Finding the strain along [010] under uniaxial stress that gives W4Mo3 (Fmm2) a chosen density

We want to know at which strain along [010] under uniaxial stress the density of W4Mo3 (Fmm2) reaches 15.288 g/cm³, within 0.010 g/cm³. We answer this with EAM calculations in LAMMPS 22 Jul 2025. Runs are available at -2, -1, 0, +1 and +2 % and at no other settings.

At 0 %, the starting point, the calculation yields 15.354 g/cm³.
The value obtained so far is too high. Since stretching a crystal usually lowers its density, the next run uses +1 %, which gives 15.289 g/cm³.
This is within the tolerance, so the search is complete.